**Adjusting share of Cd replaced by Mg to set the band gap of ZnCdO2 (P3m1)**

The aim was a band gap of 0.399 eV for ZnCdO2 (P3m1), with a tolerance of 0.080 eV, reached by varying the share of Cd replaced by Mg. All runs were done in VASP at the PBEsol level. Runs were available for 0, 25, 50, 75 and 100 %, and only for these.

The search began at 75 %, which gave 1.266 eV. Too high so far. The direction could not be told from one run, so a run at 25 % was added, which gave 0.387 eV. With this the target of 0.399 eV was met within the tolerance, and the search stopped.